Dependence of the transverse strain of SrCuO2 (P4/mmm) on strain along [001] under uniaxial stress

The task is to locate the strain along [001] under uniaxial stress for which the transverse strain of SrCuO2 (P4/mmm) equals 0.275 %, with a tolerance of 0.020 %. All runs use CHGNet 0.3.0 in the chgnet package. Runs can be carried out at -1.5, -0.75, +0.75 and +1.5 %, and at no other settings.

At +1.5 %, the initial calculation yields −0.202 %. It is known that a crystal that is stretched in one direction usually shrinks across it. With the current value too low, the search therefore continues at +0.75 %, where the result is −0.094 %. Drawing a straight line through the two most recent results puts the target near −1.81 %. The closest setting that can be used, −1.5 %, yields 0.279 %. With this value inside the tolerance, no further runs are needed.